This search goes through 14 crystals of four elements for an effective hole mass of 0.91 mₑ, within 0.06 mₑ. PBEsol calculations in the unnamed code treat one candidate at a time.

The table lists the minimum direct gap of each candidate, taken from earlier calculations.

| candidate | structure | minimum direct gap (eV) |
|---|---|---|
| ZnAg2SiS4 | Pmn2_1 | 1.326 |
| ScGaCu2S4 | I-42m | 1.173 |
| GaInCdTe4 | I-4 | 0.930 |
| MgZnHgTe3 | Imm2 | 0.673 |
| LuSc2AlO6 | P-6m2 | 3.562 |
| Zr4PdPt3Ge4 | P-43m | 0.995 |
| Sc3GaInN5 | R3m | 1.687 |
| SiGeSn2O8 | Cmm2 | 1.461 |
| Cd2SiGeN4 | I-4 | 1.626 |
| Zn2AlAgTe4 | I-42m | 1.071 |
| YBi2ClO4 | P4/mmm | 1.552 |
| Al2Cu2TeS3 | C2 | 1.137 |
| LiAl2AgS4 | I-4 | 2.854 |
| Sc2AlInO6 | R3 | 3.847 |

Earlier results for crystals of four elements suggest that a larger minimum direct gap usually comes with a larger effective hole mass. The search uses this.

1. The first candidate is LuSc2AlO6, with an effective hole mass of 1.15 mₑ.
2. Above the target. LiAl2AgS4 has a smaller minimum direct gap, 2.854 eV, and gives 1.59 mₑ.
3. LiAl2AgS4 breaks the rule of thumb by moving away from the target. The minimum direct gap is not the only factor. The search continues from here. Since the value is too high, YBi2ClO4 is tried next for its smaller minimum direct gap of 1.552 eV. It gives 0.92 mₑ.

This crystal meets the target of 0.91 mₑ, and the search ends after three runs.